The task is to determine at which share of Sn replaced by Ca the longitudinal speed of sound of SnSe (rock salt) comes to 4.686 km/s within 0.060 km/s. Each run is an r2SCAN calculation in GPAW. We are restricted to the settings 0, 25, 75 and 100 %, and no other runs can be performed.

The first run, at 100 %, gives 5.154 km/s. The first run sat at the very edge of the available settings, and its value came out too high. That leaves only one direction in which to move, so the next run uses 75 %. The result is 4.704 km/s. This is within the tolerance of the target, so the search ends here.